The aim is to find the thickness of a hydrogen-capped film with (10-10) faces at which Ge3Sn (P-3m1) has an electron affinity of 3.521 eV, within 0.020 eV. Each run is an LDA calculation in CP2K 2026.2. The crystal structures had been relaxed beforehand with r2SCAN. Only the settings 3.6, 7.2, 10.8 and 14.4 Å are available for runs.

Starting at 3.6 Å gives 3.383 eV. Too low at the extreme setting, so the next run moves inward. At 10.8 Å the result is 3.745 eV.

Since the results at 3.6 Å and 10.8 Å bracket the target, a run at 7.2 Å, between them, comes next. It yields 3.531 eV. This matches the target within tolerance. Three runs in total.